Among 16 single layers that contain sulfur, the aim was an electron affinity of 4.112 eV to within 0.100 eV. Each candidate was calculated in turn with HSEsol in VASP. The geometries used here came from an earlier relaxation with PBEsol. Earlier calculations had given the band gap for every candidate, as listed below.

| candidate | band gap (eV) |
|---|---|
| Hf2TiS6 | 1.29 |
| Hf4PtSnS12 | 2.10 |
| ZrHf4SnS12 | 1.51 |
| Hf3TeSe2S3 | 1.16 |
| NbReMo2S8 | 2.22 |
| W3MoS8 | 2.38 |
| Ti3SnS8 | 0.42 |
| ZrHfSe2S2 | 1.08 |
| Ge4SeS3 | 1.66 |
| HfS3 | 1.85 |
| W2MoS6 | 2.42 |
| Hf2TiSnS8 | 1.40 |
| SbAsTe2S | 0.81 |
| Hf3SnS8 | 0.84 |
| Zr3SnS8 | 0.77 |
| GeSnSe2S2 | 1.05 |

Among single layers that contain sulfur, earlier results had shown that the electron affinity was mostly smaller where the band gap was larger. We used this to pick candidates. For the first candidate, ZrHf4SnS12, the electron affinity came out as 5.533 eV. To bring the value down, we picked W2MoS6, with a larger band gap of 2.42 eV, and obtained 3.806 eV. From a straight line through the two latest results, the target lay near a band gap of 2.26 eV. We took NbReMo2S8, at 2.22 eV, and obtained 4.175 eV. This crystal was the one sought, which ended the search.